## Matching a wanted band gap among crystals that contain aluminium

The task: find, among 12 crystals that contain aluminium, a crystal whose band gap comes within 0.09 eV of 0.99 eV. VASP computes one candidate after the other with LAK. The structures come from an earlier relaxation with PBE. We already know the mean atomic mass for all candidates. Here are the values.

```
candidate           mean atomic mass (u)
Ta3Al5 (Pmmm)                      84.72
AlIn4SbAs6 (C222)                  88.13
Al3GaInAs3P2 (Cm)                  55.22
Ta3Al2W3C4 (P-3m1)                 99.70
AlIn3As4 (P-43m)                   83.89
AlCuSeS (Cc)                       50.39
Al2GaSbAs2 (Cm)                    65.88
Y2Sc2Al3N7 (R-3m)                  31.91
Al3PN2 (Imm2)                      23.32
Zn3AlPt3Pb (Amm2)                 126.95
AlGaO3 (R3)                        28.94
TaAl4 (C2/m)                       57.78
```

In earlier results for crystals that contain aluminium, candidates whose mean atomic mass is higher mostly have a band gap that is smaller. This guides which one the search tries.

The search starts with AlCuSeS. Its band gap is 2.11 eV. Since the value lies above the target, we choose AlIn3As4 for its higher mean atomic mass, 83.89 u. Its result is 0.92 eV. AlIn3As4 meets the target with 0.92 eV, after two runs.